We have 10 crystals that contain strontium and want the one whose longitudinal speed of sound is 4.3 km/s, give or take 0.1 km/s. Each candidate is calculated separately with PET-MAD-S 1.6 in UPET.

For each candidate the mean atomic mass is already available:

```
candidate	structure	mean atomic mass (u)
SrLaBi	I4/mmm	145.2
SrMg2Al	P4/mmm	40.8
Sr2Li2AsP	Pmm2	49.2
SrCaO2	P4/nmm	39.9
SrTiO3	cubic perovskite	36.7
SrAl3Ge3Pb2H3	R3	67.0
SrCaBi	Imm2	112.2
BaSrSi12	Amm2	40.1
BaSrH4	P4/mmm	38.2
SrCdSi	P-6m2	76.0
```

For crystals that contain strontium, previous results suggest that the mean atomic mass and the longitudinal speed of sound tend to move in opposite directions. So a candidate with a higher mean atomic mass is likely to have a lower longitudinal speed of sound.

For SrCaO2, the first one tried, the longitudinal speed of sound is 6.5 km/s.

Too high. A higher mean atomic mass should help, so SrCdSi is next, with a mean atomic mass of 76.0 u, and it gives 4.3 km/s.

So this crystal is the one, found after two runs.